## Finding the strain along [010] under uniaxial stress at which Pt2SiGe (Pmn2_1) reaches a target volume per atom

Calculations with vdW-DF-C09 in SIESTA 5.4.2 are used to find the strain along [010] under uniaxial stress at which the volume per atom of Pt2SiGe (Pmn2_1) equals 15.96 Å³ within 0.01 Å³. Only the settings 0, +0.8, +1.6 and +2.4 % are available for calculation, and no values in between can be run.

At 0 %, the first calculation gives 15.85 Å³. It is known that stretching a crystal usually gives it more volume. Because the current value is too low, the next run used +1.6 % and obtained 15.93 Å³. A linear estimate puts the target at roughly +2.20 %, so the next run is at +2.4 %, the closest setting. It gives 15.96 Å³. Since the result is within the tolerance, the search ends.